# Finding the pressure that gives Sr2ZrTiO6 (P4/mmm) the wanted density

To find out at which pressure the density of Sr2ZrTiO6 (P4/mmm) equals 5.248 g/cm³ within 0.009 g/cm³, a series of PET-MAD-S 1.6 runs was made in UPET 0.3.1. Runs exist for 0, 2, 4 and 6 GPa and for no other settings.

A first calculation at 4 GPa comes out at 5.309 g/cm³. The value so far is too high. Since pressure raises the density, the next setting to try is 0 GPa, which gives 5.189 g/cm³. Going by a straight line through the last two runs, the target should be at about 2.0 GPa. Running at the nearest setting, 2 GPa, gives 5.250 g/cm³. That counts as a match for the target, and the search ends here after three runs.

The table below lists every run from the text above, from first to last.

| pressure (GPa) | density (g/cm³) |
|---|---|
| 4 | 5.309 |
| 0 | 5.189 |
| 2 | 5.250 |